Selecting from crystals of three elements by minimum direct gap

Among 13 crystals of three elements, the search is for one with a minimum direct gap of 2.17 eV within 0.10 eV, using HSE03 calculations in VASP 6.6.1, one candidate at a time. Before these calculations, all structures were relaxed with PBE.

Each candidate's mean atomic mass, known beforehand, appears in the table below.

```json
[
  {"candidate": "Cd5Pb3Te8", "structure": "Cm", "mean atomic mass (u)": 138},
  {"candidate": "HfTiO4", "structure": "I-4m2", "mean atomic mass (u)": 48},
  {"candidate": "Al4As3P", "structure": "Cm", "mean atomic mass (u)": 45},
  {"candidate": "ZnSO4", "structure": "Pnma", "mean atomic mass (u)": 27},
  {"candidate": "Si2GeN4", "structure": "P2_1/m", "mean atomic mass (u)": 26},
  {"candidate": "ScGaN2", "structure": "R-3m", "mean atomic mass (u)": 36},
  {"candidate": "LaLuO3", "structure": "I4/mcm", "mean atomic mass (u)": 72},
  {"candidate": "Sc2CS", "structure": "P3m1", "mean atomic mass (u)": 33},
  {"candidate": "Hf5GeN8", "structure": "Pm", "mean atomic mass (u)": 77},
  {"candidate": "InCuO2", "structure": "R-3m", "mean atomic mass (u)": 53},
  {"candidate": "YScO3", "structure": "Pnma", "mean atomic mass (u)": 36},
  {"candidate": "AlSbO4", "structure": "P6_3mc", "mean atomic mass (u)": 35},
  {"candidate": "AlInO3", "structure": "R-3c", "mean atomic mass (u)": 38}
]
```

Earlier results for crystals of three elements show that those with a higher mean atomic mass mostly have a smaller minimum direct gap, and this guides the choice.

1. Starting with AlSbO4, the calculation gives 4.09 eV.
2. Since the result is above the target, the next candidate has a higher mean atomic mass. The choice is Hf5GeN8 (77 u), which gives 2.19 eV.

The target of 2.17 eV is met by Hf5GeN8, at 2.19 eV, after two runs.